## Step by step: setting the density of MgZnO2 (Cm) with the biaxial strain in the (001) plane

We look for the biaxial strain in the (001) plane at which MgZnO2 (Cm) has a density of 4.040 g/cm³. A result within 0.007 g/cm³ of this counts as a match. All runs use PET-OMat-S in UPET. Only the following settings are open to us for calculations: -1.6, -0.8, 0, +0.8 and +1.6 %. Any answer must come from one of these.

The search starts at +0.8 %, where the result is 4.070 g/cm³. Let us use what we know from physics. The current value is too high, and stretching a crystal usually lowers its density. That points us toward +1.6 %, and the calculation gives 4.039 g/cm³. That result lies within the tolerance, and we can stop here. The search took two runs. If we want exactly 4.040 g/cm³, interpolating between the runs gives a setting of about +1.574 %.